For TaN (WC type), the thickness of a film with (11-20) faces is to be found at which the mean nearest-neighbour distance equals 2.1062 Å within 0.0030 Å. Runs are made with PET-MAD-S 1.6 in UPET 0.3.1. Only the settings 5.9, 7.3, 8.8 and 10.2 Å can be used for runs.

The search is begun at 10.2 Å, where 2.1577 Å is found.

The first run was made at an extreme of the available settings, and the value obtained was too high. Only the settings on one side therefore remain, and 8.8 Å is taken next. It gives 2.1445 Å.

The result moved toward the target without reaching it. Continuing to 5.9 Å gives 2.1059 Å.

The target of 2.1062 Å is thus reached within the tolerance, and the search ends here.